## Pressure as a means of setting the volume per atom of Sc2AlGaO6 (Cm)

We determine the pressure at which the volume per atom of Sc2AlGaO6 (Cm) reaches 10.748 Å³ to within 0.030 Å³, using PBE calculations in Quantum ESPRESSO. Runs are available exclusively at 0, 2.5, 5 and 7.5 GPa, and no intermediate settings were examined.

An initial run at 0 GPa yields 11.382 Å³. The present value is too high. Because pressure lowers the volume per atom, the appropriate next setting is 2.5 GPa, and this yields 11.148 Å³.

A linear estimate based on the last two runs places the target near 6.8 GPa. The closest setting available is 7.5 GPa, which yields 10.753 Å³. As this matches 10.748 Å³ within the tolerance, the procedure is complete after three runs.

All calculations are summarised in the following table, in chronological order.

```
pressure (GPa)  volume per atom (Å³)
0                             11.382
2.5                           11.148
7.5                           10.753
```